Matching of a target Debye temperature within a set of crystals that contain iridium

Calculations with MACE-MPA-0 in MACE are used to find, among 11 crystals that contain iridium, a crystal whose Debye temperature equals 270 K to within 9 K. Only one candidate is calculated at a time.

The following table gives the known mean atomic mass of each candidate.

| candidate | mean atomic mass (u) |
|---|---|
| PdIr (P4/mmm) | 149 |
| In3Ir2 (P-3m1) | 146 |
| CuAgIrRu (P3m1) | 116 |
| HfIr (P4/mmm) | 185 |
| NbAl2Ir (I-4m2) | 85 |
| V3IrO8 (C2/m) | 39 |
| Al5Ni2Pt2Ir (Cm) | 83 |
| TiAlIr2 (P4/mmm) | 115 |
| TiTaIr2 (P4/mmm) | 153 |
| PtIrSi2 (P2_1/m) | 111 |
| IrRu3O8 (C2/m) | 52 |

Among crystals that contain iridium, earlier results indicate that the Debye temperature is mostly lower where the mean atomic mass is higher. This trend was used in selecting candidates.

The calculation for V3IrO8, chosen as the first candidate, gives 551 K. With the result above the target, TiTaIr2 is selected next for its higher mean atomic mass of 153 u. This yields 319 K. Assuming a linear relation between the last two points, the target corresponds to a mean atomic mass of roughly 177 u. Among the candidates left, HfIr is closest at 185 u, and it yields 195 K. The search for a crystal with 270 K was ended after three runs. The results indicate that such a crystal should have a mean atomic mass between 153 u and 185 u, yet the untried candidates all lie outside this range. The closest result is that of TiTaIr2, 319 K.